Goal: a lattice parameter c of 19.091 Å for Si5SnPbC5 (P3m1), within 0.030 Å, by adjusting the pressure. All runs use rev-vdW-DF2 in Quantum ESPRESSO. The available settings are 0, 1, 2 and 4 GPa. I cannot run the calculation at any other value.

Starting at 0 GPa, I get 19.477 Å. So far the result has been too high. Pressure usually shortens the lattice parameters, which is why I chose 2 GPa for the next run. The result was 19.082 Å. This result is close enough to the target of 19.091 Å, and I end the search after two runs. An interpolation between the runs puts the exact value of 19.091 Å at about 1.95 GPa.